At which strain along [11-20] under uniaxial stress does the uniaxial stress of ScAlGa2O6 (R3) reach -1.3 GPa, within 0.2 GPa? MACE-MPA-0 calculations in MACE are used to find out. Runs are available only at -1, -0.5, +0.5 and +1 %.

At -1 %, the starting point, the result is -2.5 GPa.

Because more stretching needs more tensile stress, a value that is too low calls for a move toward +0.5 %. That run gives 1.2 GPa.

A linear estimate from the last two runs puts the target near -0.51 %. The closest setting available is -0.5 %, and it yields -1.2 GPa.

The result matches the target of -1.3 GPa within the tolerance, so the search stops after three runs.

The following table gives every run in the sequence in which it was carried out.

```
strain (%)  uniaxial stress (GPa)
-1                           -2.5
0.5                           1.2
-0.5                         -1.2
```